Target density in crystals that contain cobalt

Goal: a density of 10.2 g/cm³, within 0.2 g/cm³, among 8 crystals that contain cobalt. Method PET-OMat-S, program UPET, one crystal per run. Known mean atomic mass for all candidates:

| candidate | structure | mean atomic mass (u) |
|---|---|---|
| CdCo3O4 | P-4m2 | 44.15 |
| Co9Rh | Amm2 | 63.33 |
| Ti2CoNiO6 | R3 | 30.94 |
| SrYCoO4 | I4mm | 42.78 |
| MgZnCd2Co2O6 | Cm | 44.03 |
| CoRh | P2/m | 80.92 |
| FeCo2Ni | P4mm | 58.10 |
| Nb3Co6PtW3 | Cm | 106.07 |

For crystals that contain cobalt, earlier results give a trend: where the mean atomic mass is higher, the density is mostly higher. The choice of candidates follows this. The first candidate, SrYCoO4, gives 5.9 g/cm³. To bring the result up, CoRh is calculated next, with a higher mean atomic mass of 80.92 u. It gives 10.6 g/cm³. Above target. The next candidate, FeCo2Ni, has a lower mean atomic mass of 58.10 u and returns 8.7 g/cm³. Below target, so higher mean atomic mass next: Co9Rh, mean atomic mass 63.33 u, gives 9.4 g/cm³. End of search, no crystal found. Bounds on mean atomic mass implied by the results and the guiding rule: 63.33 u to 80.92 u. No untried candidate lies inside these bounds. Closest: CoRh (10.6 g/cm³).